**Screening crystals that contain tin by minimum direct gap**

Among 11 crystals that contain tin, we look for a minimum direct gap of 1.22 eV with a tolerance of 0.05 eV. The minimum direct gap of each candidate is calculated with PBEsol in GPAW, one at a time. Before choosing, we collect what is already known. Earlier calculations provide the formation energy for each candidate:

| candidate | structure | formation energy (eV/atom) |
|---|---|---|
| SrSn2O3 | P2_1/m | -1.763 |
| MgHgSnSe2S2 | C2 | -0.569 |
| Ti2SnPb3O9 | Cmm2 | -2.063 |
| SnPbF4 | R-3m | -2.244 |
| Ge3Sn3Te3SeS2 | Cm | -0.262 |
| CaSn2PbO6 | Fm-3m | -1.801 |
| HfSiSn2O8 | C2/m | -2.360 |
| BaSnNCl | R3m | -0.820 |
| K2SnF4 | I4/mmm | -2.449 |
| Cs2SnPbF6 | P4/mmm | -2.462 |
| Ti2SnPbO6 | R-3 | -2.171 |

For crystals that contain tin, earlier results give a useful rule: when the formation energy is higher, the minimum direct gap is mostly smaller. The choice below follows this rule.

We start with K2SnF4, which gives 2.21 eV. This is too high, so the next candidate should have a higher formation energy. We take SrSn2O3, whose formation energy is -1.763 eV/atom. It gives 1.78 eV. Linear estimate: a formation energy of about -0.870 eV/atom. Nearest candidate left: BaSnNCl, with -0.820 eV/atom. Result: 1.59 eV. The value exceeds the target, so a crystal with a higher formation energy comes next. For MgHgSnSe2S2, with -0.569 eV/atom, the result is 1.23 eV. This result is within the tolerance, so this is the crystal being sought.